Search over strain along [1-100] under uniaxial stress for a set volume per atom in Al2GaIn3N6 (P3m1)

The aim is to find the strain along [1-100] under uniaxial stress at which the volume per atom of Al2GaIn3N6 (P3m1) reaches 13.044 Å³, to within 0.007 Å³. Calculations with PET-MAD-S 1.6+D3(BJ) in UPET 0.3.1 are used for this. Runs can be performed only at -0.75, 0, +0.75 and +1.5 %.

The first run, at 0 %, gives 12.955 Å³. So far the value is too low. It is known that stretching a crystal usually gives it more volume. Accordingly, +0.75 % is tried next and gives 12.997 Å³.

By a linear estimate the target lies at about +1.59 %. The nearest setting is +1.5 %, and it returns 13.041 Å³. That meets the target of 13.044 Å³ within the tolerance, and the search stops after three runs.